### Finding the biaxial strain in the plane normal to [001] that gives Zr2BSe (P6_3/mmc) the required shortest interatomic distance

To find the biaxial strain in the plane normal to [001] that gives Zr2BSe (P6_3/mmc) a shortest interatomic distance of 2.384 Å (within 0.007 Å), we ran a series of PBE calculations in the unnamed plane-wave code. Keep in mind that the calculations are available at -4.79, -1.73, 0 and +2.49 % and at no other settings.

A first calculation at −4.79 % returns 2.369 Å. At this point the result is too low. It is known that stretching a crystal usually moves its atoms apart. Following that, the next run uses 0 %, and the value there is 2.428 Å. With the target bracketed by −4.79 % and 0 %, we choose −1.73 % in between. This gives 2.405 Å. The target of 2.384 Å is bracketed by −4.79 % and −1.73 %, two neighbouring settings, and no available setting hits it within the tolerance. We report −4.79 % as the closest, at 2.369 Å. Drawing a straight line between the two results gives a crossing at about −3.5 %.